## Determination of the pressure that yields a prescribed volume per atom in Si2N2O (Cmc2_1)

At which pressure does the volume per atom of Si2N2O (Cmc2_1) come to 11.700 Å³, within 0.030 Å³? This is determined below with PBEsol in VASP. The settings considered here are restricted to 0, 1.5, 3 and 6 GPa.

A first calculation at 0 GPa gives 12.000 Å³. It is known that pressure lowers the volume per atom. With the current value too high, the calculation was therefore repeated at 3 GPa, which yielded 11.700 Å³. This lies within the tolerance, and the search was concluded after two runs.